Here the search runs over 13 point defects in crystals that contain nitrogen. The aim is a maximum gap near the Fermi level of 1.278 eV, within 0.090 eV, and each candidate is calculated separately with PBEsol in Quantum ESPRESSO. Previous calculations provide the distance to the site's neighbours for all candidates. They are shown in the table that follows.

| candidate | crystal structure | defect | mean distance to neighbours (Å) |
|---|---|---|---|
| Ga2InN3 | P3m1 | Sn-doped, cell of 36 atoms | 2.054 |
| YGa3N4 | P-43m | Cd-doped, cell of 32 atoms | 2.168 |
| Si3N4 | I-43d | S-doped, cell of 28 atoms | 2.125 |
| GaAlN2 | P3m1 | Zn-doped, cell of 32 atoms | 2.000 |
| Sc3InN4 | C2/m | Ga-doped, cell of 32 atoms | 2.203 |
| AlGaInN3 | P3m1 | Cd-doped, cell of 36 atoms | 2.177 |
| AlB2N3 | I-4m2 | Si-doped, cell of 30 atoms | 1.751 |
| BN | – | Si-doped, sheet, cell of 32 atoms | 1.948 |
| ScN | zinc blende | 12.5% Mg | 2.129 |
| GaN | zinc blende | Si-doped, cell of 32 atoms | 1.785 |
| Ge3N4 | I-43d | 16.7% In | 2.039 |
| Si3Ge3N8 | P-6 | 4.17% O | 1.918 |
| AlGa2N3 | P3m1 | P-doped, cell of 48 atoms | 2.181 |

For point defects in crystals that contain nitrogen, previous results indicate that the distance to the site's neighbours and the maximum gap near the Fermi level tend to move in opposite directions, those with a larger distance to the site's neighbours mostly having a smaller maximum gap near the Fermi level. We use this to pick candidates.

Starting with Sn-doped Ga2InN3, we find a maximum gap near the Fermi level of 0.479 eV. The result lies below the target. We therefore turn to a crystal with a smaller distance to the site's neighbours, namely Si3Ge3N8 with 4.17% O (1.918 Å), and obtain 2.763 eV. Joining the last two results by a straight line, we expect the target at a distance to the site's neighbours of about 2.006 Å. Among those left, Zn-doped GaAlN2 (2.000 Å) is nearest and gives 2.587 eV. Too high. Following the rule of thumb, we choose Ge3N4 with 16.7% In, whose distance to the site's neighbours of 2.039 Å is larger, and find 1.216 eV. With this, the crystal that matches the target of 1.278 eV has been found.